Finding the pressure that gives TiB2 (P6/mmm) the wanted minimum optical phonon frequency

For TiB2 (P6/mmm), the minimum optical phonon frequency should come to 520.0 cm⁻¹, within 1.0 cm⁻¹, and the task is to find the pressure that does this. Calculations are made with PET-OMAD-S in UPET. Runs are possible only at the following settings: 0, 2.5, 5 and 7.5 GPa.

The first run, at 0 GPa, gives 503.1 cm⁻¹.

The value from the first run, taken at an end of the range, was too low. The settings left to try all lie on the same side of it. Of these, 2.5 GPa is next, with a result of 509.4 cm⁻¹.

From the last two runs, a linear estimate gives 6.7 GPa. The closest setting available is 7.5 GPa, and it gives 523.2 cm⁻¹.

With the target between the runs at 2.5 GPa and 7.5 GPa, the next one is at 5 GPa, giving 515.9 cm⁻¹.

The target of 520.0 cm⁻¹ sits between the results for 5 GPa and 7.5 GPa, two neighbouring settings, and neither result is close enough. So the search stops here without a match. The closest run is 7.5 GPa, which gives 523.2 cm⁻¹. A straight line between the two results would cross the target at about 6.4 GPa.

For reference, here are all of these runs in the order they were carried out.

| pressure (GPa) | min. optical phonon at Γ (cm⁻¹) |
|---|---|
| 0 | 503.1 |
| 2.5 | 509.4 |
| 7.5 | 523.2 |
| 5 | 515.9 |